## Setting the mean nearest-neighbour distance of Cd5Hg2Te6Se (Imm2) by varying the biaxial strain in the (001) plane

We look for the biaxial strain in the (001) plane that brings the mean nearest-neighbour distance of Cd5Hg2Te6Se (Imm2) to 2.8292 Å, allowing a tolerance of 0.0010 Å. The calculations use PBE in the unnamed code. Calculations are available only at 0, +1, +2 and +3 %, so the answer has to be one of these settings.

A first calculation at 0 % yields 2.8161 Å.

Because stretching a crystal usually moves its atoms apart and the current value is too low, the search moves to +1 %. The result there is 2.8224 Å.

The linear estimate from the last two runs is about +2.1 %. The nearest setting we can use is +2 %, giving 2.8290 Å.

That is close enough to 2.8292 Å, and the search stops after three runs.

The runs described above are listed below in the order in which they were carried out.

| strain (%) | mean nearest-neighbour distance (Å) |
|---|---|
| 0 | 2.8161 |
| 1 | 2.8224 |
| 2 | 2.8290 |